### Hunting for a particular formation energy among crystals that contain zinc

Among 13 crystals that contain zinc, is there one whose formation energy comes to -1.3588 eV/atom, within 0.0600 eV/atom? The formation energy of each candidate is worked out in turn, using PBE in Quantum ESPRESSO. Each candidate comes with a known mean atomic mass, listed here:

| candidate | structure | mean atomic mass (u) |
|---|---|---|
| MgZn3Si4N8 | P1 | 27.8 |
| Zn2SiSnO6 | R3 | 37.4 |
| Zn7Se5S2 | R3m | 65.5 |
| Rb2BaZnF6 | P4/mmm | 48.8 |
| Zn5CdO6 | P-4m2 | 44.6 |
| ZnNiPCl | I-4m2 | 47.6 |
| ZnCdHgS3 | P3m1 | 79.1 |
| Zn4PbSe5 | I4/mmm | 86.4 |
| Mg2Zn5CdTe8 | R3m | 94.3 |
| Zn3SiO5 | R3m | 33.8 |
| ZnNiCuPt | Pmm2 | 95.7 |
| Mn2ZnSe4 | spinel | 70.2 |
| ZnNi2O4 | spinel | 35.3 |

The choice is guided by what earlier results show for crystals that contain zinc: those with a higher mean atomic mass mostly also have a higher formation energy.

The search opens with Mn2ZnSe4, and the result is -0.5030 eV/atom.

Since the value is above the target, a crystal with a lower mean atomic mass comes next. Zn5CdO6, whose mean atomic mass is 44.6 u, yields -1.3279 eV/atom.

That settles it: this is the crystal that meets the target of -1.3588 eV/atom.